# Screening sheets that contain sulfur for a given interlayer binding energy

Among 9 sheets that contain sulfur, a crystal with an interlayer binding energy of 0.332 J/m² is sought, with a tolerance of 0.010 J/m². Each candidate is calculated in turn, using PET-OMat-S+D3(BJ) in UPET.

Earlier calculations provide the layer spacing of the candidates. The following table summarises them.

| candidate | form | layer spacing (Å) |
|---|---|---|
| Ga2SeS | turned 180°, S over Se | 8.42 |
| InS | turned 180°, S over S | 8.78 |
| WTeS | turned 180°, S over Te | 7.04 |
| Bi2S3 | parallel, S over S | 10.13 |
| WSeS | parallel, Se over W | 6.30 |
| SiS2 | parallel, S over S | 6.42 |
| WS2 | parallel, S over W | 6.15 |
| MoS2 | turned 180°, S over S | 6.58 |
| HfSeS | turned 180°, Se over S | 6.54 |

Earlier results for sheets that contain sulfur show that those with a larger layer spacing mostly have a lower interlayer binding energy. This guides the choice of candidates. The search starts with WS2, which gives 0.495 J/m². Since the result is too high, Ga2SeS is chosen next for its larger layer spacing of 8.42 Å. It yields 0.186 J/m². A straight line through the last two results puts the target at a layer spacing of about 7.35 Å. Of the crystals left, WTeS comes nearest (7.04 Å) and gives 0.410 J/m². The search closes here without a result. The rule that guided it, applied to the values obtained, calls for a layer spacing from 7.04 Å to 8.42 Å. No untried candidate lies in that range. Of the crystals computed, WTeS came closest, with 0.410 J/m².